### Finding the biaxial strain in the (110) plane that gives InAlSb2 (P-4m2) a chosen volume per atom

The question is which biaxial strain in the (110) plane brings the volume per atom of InAlSb2 (P-4m2) to 33.315 Å³, within 0.040 Å³. Calculations with MACE-MPA-0 in MACE answer it. The available settings are -1, 0, +1 and +2 %. No others can be run.

At 0 %, the first result is 32.816 Å³. The value so far is too low. It is known that stretching a crystal usually gives it more volume. This points to +2 %. The run there gave 33.324 Å³. This is within the tolerance. The search ends.